## SiGe5N8 (Pm): search over pressure for a target lattice parameter a

I want to find the pressure at which the lattice parameter a of SiGe5N8 (Pm) reaches 7.895 Å, within 0.010 Å, using PET-OMat-S calculations in UPET. For this, I am restricted to runs at 0, 5, 10 and 20 GPa.

I started at 0 GPa and got 8.039 Å.

Result is too high. From physics, pressure usually shortens the lattice parameters. Next I ran 5 GPa, and it gave 7.965 Å.

A straight line through the last two runs reaches the target at about 9.7 GPa. The nearest setting available is 10 GPa, which gives 7.898 Å.

That matches 7.895 Å within tolerance. Done.